At which pressure does the density of KNa3Ga6 (I4mm) come to 3.98 g/cm³? The tolerance is 0.02 g/cm³. Runs are done with LDA in the unnamed plane-wave code. Calculations can be done for 0, 1.5, 3 and 4.5 GPa and for no other settings.

First setting 0 GPa. The value comes out as 3.82 g/cm³. The result is too low. From physics, pressure raises the density. That points to 3 GPa as the next setting. 3 GPa gives 4.13 g/cm³. By a straight line through the last two results, the target lies near 1.5 GPa. 1.5 GPa is the closest setting available. It yields 3.99 g/cm³. This lies within the tolerance. The search ends.